**Screening of crystals of space group P-43m for a chosen volume per atom**

The task was to identify, among 16 crystals of space group P-43m, a crystal with a volume per atom of 25.781 Å³ ± 0.800 Å³. I calculated candidates one by one using PET-OMAD-S in UPET.

Below, each candidate is shown with its mean atomic mass, known in advance.

| candidate | mean atomic mass (u) |
|---|---|
| Mg4Ag4Bi3Sb | 106 |
| Li4Zn4AsP3 | 38 |
| ZnCd3S4 | 66 |
| HfNb3C4 | 63 |
| ZrSn3C4 | 62 |
| AlIn3Sb4 | 107 |
| Ca4SiI3Br | 72 |
| ZnBe3Te4 | 75 |
| GaB3N4 | 20 |
| Ga3InSb4 | 101 |
| Ga4Sb3As | 90 |
| Mg3ZnTe4 | 81 |
| Cd3HgS4 | 83 |
| Li3GaPbTe4 | 90 |
| TaNb3Ru4Sb4 | 113 |
| Sr4Cl7F | 51 |

Earlier results for crystals of space group P-43m show that those with a higher mean atomic mass mostly have a larger volume per atom. I use this to guide the choice.

Starting candidate: Li4Zn4AsP3, result 15.621 Å³.

The result is below the target. Next came Ca4SiI3Br, with a higher mean atomic mass of 72 u, which gave 39.383 Å³.

Linear estimate: mean atomic mass of about 53 u. Nearest remaining candidate: Sr4Cl7F, 51 u. Result: 26.145 Å³.

That matches the target of 25.781 Å³ within the tolerance, so this is the crystal I was after.